Using PBE+D3(BJ) in the unnamed plane-wave code, we look for the pressure at which the volume per atom of Ta2N (P-3m1) comes to 13.08 Å³, with a tolerance of 0.05 Å³. For this question, the available settings are -2, -1, 0, 3, 7, 15, 30, 50 and 75 GPa, and we cannot compute any values in between.

We begin with a run at 0 GPa, which gives 13.24 Å³. The current value is too high, and pressure lowers the volume per atom. The next setting is therefore 30 GPa. It returns 12.14 Å³. We fit a straight line to the last two runs and find the target at roughly 4.4 GPa. Running at 3 GPa, the nearest available setting, gives 13.11 Å³. The search stops here, with three runs in total, because this value matches 13.08 Å³ closely enough.